Using PBEsol in the unnamed code, I searched for the share of N replaced by C at which the volume per atom of TaVN2 (Pmm2) equals 9.870 Å³, within a tolerance of 0.020 Å³. Runs are possible only at the following settings: 0, 25, 50 and 75 %.

At 25 %, the first calculation gave 9.717 Å³. Since the value was too low and the direction was not yet known, I made a second run at 0 %, obtaining 9.566 Å³.

On a straight line through the two latest runs, the target falls at about 50 %. The run at 50 %, the closest available, gave 9.873 Å³. With this result the target is met within the tolerance, after three runs.